This search asks which of 10 crystals that contain oxygen reaches a band gap of 3.75 eV, within 0.09 eV. We use GLLB-SC in GPAW and calculate one candidate at a time. Keep in mind that a different method, PBE, was used to relax the crystal structures before these calculations were done. To guide the search, we can use the mean atomic mass of each candidate, which is already known and given in the table.

\begin{tabular}{lr}
\hline
candidate & mean atomic mass (u) \\
\hline
CaTiO3 (P4mm) & 27 \\
Zr3SiO8 (C2/m) & 36 \\
ZrTiO4 (P2\_1) & 34 \\
Li2MgSi2O6 (R-3) & 17 \\
Ga3InO6 (Cm) & 42 \\
LiNbO2 (P6\_3/mmc) & 33 \\
SiGe3O8 (P2/m) & 31 \\
MgTiO3 (R-3) & 24 \\
SiGe3O8 (Immm) & 31 \\
TiO2 (Pnma) & 27 \\
\hline
\end{tabular}

To choose among the candidates, we relied on a trend seen in earlier results for crystals that contain oxygen: a higher mean atomic mass mostly goes with a smaller band gap. The first candidate is TiO2, and its band gap comes out as 5.28 eV. The result is above the target. Following the rule of thumb, we turn to a higher mean atomic mass and try Zr3SiO8 (36 u), which gives 5.17 eV. That is too high. The next candidate should have a higher mean atomic mass, so we choose Ga3InO6, with 42 u, and obtain 3.76 eV. With this result the crystal meets the requirement, and the search stops.